Which isotropic strain brings the pressure of InSb (zinc blende) to 0.6 GPa, within 0.2 GPa, was established by successive PBE calculations with the unnamed code. Calculations are available only at -3, -2.5, -2, -1.5, -1, -0.5, +0.5, +1, +1.5, +2 and +3 %, so the search is confined to these settings.

The value obtained at +2 %, the starting point, is -1.9 GPa. Because compressing the lattice raises the pressure, a result that is too low points to the side of the range where +1 % lies, and the run at that setting gave -1.0 GPa.

According to a linear estimate from the last two runs, the target lies near -0.78 %. At -1 %, the nearest setting available, the calculation yields 1.2 GPa. A straight line through the last two results reaches the target at about -0.45 %. The nearest available setting is -0.5 %, which gives 0.6 GPa. This lies within the tolerance, and the search ended there.